Locating the target mean nearest-neighbour distance in a screen of crystals that contain gallium

Which of 8 crystals that contain gallium has a mean nearest-neighbour distance of 2.3951 Å, within 0.0100 Å? We calculate the mean nearest-neighbour distance for one candidate at a time, with optB88-vdW in Quantum ESPRESSO 7.5. Each candidate's mean atomic mass is known beforehand:

| candidate | mean atomic mass (u) |
|---|---|
| AlGaC (half-Heusler) | 36.2 |
| NbGaBr6 (R-3) | 80.3 |
| GaAlSb2 (P3m1) | 85.1 |
| ScGaSb2 (P3m1) | 89.5 |
| GaInSb2 (P3m1) | 107.0 |
| LiGaTe2 (R3m) | 83.0 |
| NbGaCl6 (R-3) | 46.9 |
| Li2GaPd (F-43m) | 47.5 |

Earlier results show that for crystals that contain gallium the mean atomic mass and the mean nearest-neighbour distance mostly rise together: a higher mean atomic mass, a larger mean nearest-neighbour distance. The choice follows this rule.

Starting with Li2GaPd, we obtain a mean nearest-neighbour distance of 2.6331 Å.

This is too high, so next is a crystal with a lower mean atomic mass: AlGaC, with 36.2 u. It gives 2.3983 Å.

With the target, 2.3951 Å, met, this is the crystal sought. The search ends after two runs.